My question here is which of 10 crystals that contain zirconium reaches an effective hole mass of 0.572 mₑ, with a tolerance of 0.040 mₑ. I answered it by calculating candidates one after another with LDA in GPAW. I did not relax the structures with the method used for the properties but beforehand, with PBEsol. Earlier calculations provide the band gap of every candidate, and I collect them here.

```json
[
  {"candidate": "ZrHf2SnO8 (I-42m)", "band gap (eV)": 3.60},
  {"candidate": "ZrTiSnPbO6 (Pmm2)", "band gap (eV)": 1.47},
  {"candidate": "ZrSi2GeO8 (P2/m)", "band gap (eV)": 1.38},
  {"candidate": "Zr3TiO8 (Pmm2)", "band gap (eV)": 2.65},
  {"candidate": "ZrTiSn2O6 (P4mm)", "band gap (eV)": 1.47},
  {"candidate": "ZrTiSn2O6 (I4mm)", "band gap (eV)": 1.43},
  {"candidate": "SrZrAl2O6 (I-42m)", "band gap (eV)": 2.80},
  {"candidate": "ZrO2 (Pca2_1)", "band gap (eV)": 3.80},
  {"candidate": "ZrHfPb2O6 (I4mm)", "band gap (eV)": 2.11},
  {"candidate": "ZrSiGe4N8 (R3m)", "band gap (eV)": 1.86}
]
```

Earlier results for crystals that contain zirconium show that those with a larger band gap mostly have a larger effective hole mass. I use this to guide the choice of the next candidate. A first calculation, for SrZrAl2O6, gives 0.981 mₑ. Since the value exceeds the target, the next candidate should have a smaller band gap. I chose ZrHfPb2O6 (2.11 eV) and obtained 0.556 mₑ. With this, I have found the crystal sought. The search took two runs.